# Which of the crystals that contain zirconium has the wanted minimum direct gap

The aim is to find, among 11 crystals that contain zirconium, one with a minimum direct gap of 3.3 eV, within 0.2 eV. Candidates are calculated one by one with r2SCAN in the unnamed code.

Each candidate's volume per atom is already known from earlier calculations, as listed below.

| candidate | structure | volume per atom (Å³) |
|---|---|---|
| SrSc2ZrO6 | P4/mmm | 12.59 |
| Ba2ZrTiS6 | Fm-3m | 23.86 |
| ZrSi4C5 | P3m1 | 11.46 |
| SrZrAl2O6 | R32 | 10.22 |
| ZrHf3O8 | Amm2 | 11.14 |
| Ba2ZrTiO6 | Fm-3m | 13.74 |
| ZrSnPb2O6 | Pmm2 | 14.21 |
| ZrHf3O8 | Cmmm | 10.84 |
| ZrO2 | P4_2/nmc | 11.30 |
| ThZrTiO6 | Cm | 13.82 |
| Li2ZrF6 | P-31m | 10.95 |

In earlier results for crystals that contain zirconium, volume per atom and minimum direct gap mostly move in opposite directions. A candidate with a larger volume per atom is therefore expected to have a smaller minimum direct gap.

First: ThZrTiO6. Result: 3.8 eV. The result exceeds the target, so a crystal with a larger volume per atom follows. ZrSnPb2O6, with 14.21 Å³, gives 3.3 eV. The result lies within the tolerance, so this is the crystal being sought.